# Screening crystals of four elements for a target maximum zone-centre phonon frequency without LO shift

Among 9 crystals of four elements, the search looks for one with a maximum zone-centre phonon frequency without LO shift of 579 cm⁻¹, within 20 cm⁻¹. Each candidate is calculated separately with r2SCAN in the unnamed code.

Values of the mean nearest-neighbour distance, known from earlier calculations, are available for every candidate:

\begin{tabular}{lr}
\hline
candidate & mean nearest-neighbour distance (Å) \\
\hline
AlCuPbAs2 (Pmmm) & 2.63 \\
AgIrWMo (Pmm2) & 2.75 \\
YSc2In2N5 (C2/m) & 2.27 \\
YGaIn2O6 (P-6m2) & 2.08 \\
Ca2CdSe2F2 (P-4m2) & 2.48 \\
ZrHfGe2O8 (Pmmm) & 1.96 \\
SrNiWAs2 (I-4m2) & 2.62 \\
MgZnGe2O6 (R3) & 1.89 \\
ZnCdTeSe (P3m1) & 2.61 \\
\hline
\end{tabular}

The choice of candidate follows a trend from earlier results for crystals of four elements: where the mean nearest-neighbour distance is larger, the maximum zone-centre phonon frequency without LO shift is mostly lower.

For SrNiWAs2, the first candidate, the result is 267 cm⁻¹.

To raise the result, the search moves to a smaller mean nearest-neighbour distance, choosing YSc2In2N5 (2.27 Å). Its result is 593 cm⁻¹.

With this value inside the tolerance, the crystal is the one sought, and the workflow finishes after two runs.